# Pressure and the minimum direct gap of ZnSe (zinc blende)

We search for the pressure that brings the minimum direct gap of ZnSe (zinc blende) to 1.30 eV within 0.01 eV, using PBEsol in the unnamed code. We can run calculations only at 0, 0.5, 1 and 2 GPa.

The first run, at 0 GPa, gives 1.24 eV.
The first run takes the outermost setting and undershoots the target. With settings available on one side only, 0.5 GPa comes next and produces 1.27 eV.
From the last two runs, a linear estimate gives about 1.00 GPa. The closest setting is 1 GPa, and it gives 1.30 eV.
This lies within the tolerance around the target of 1.30 eV, so the search stops after three runs.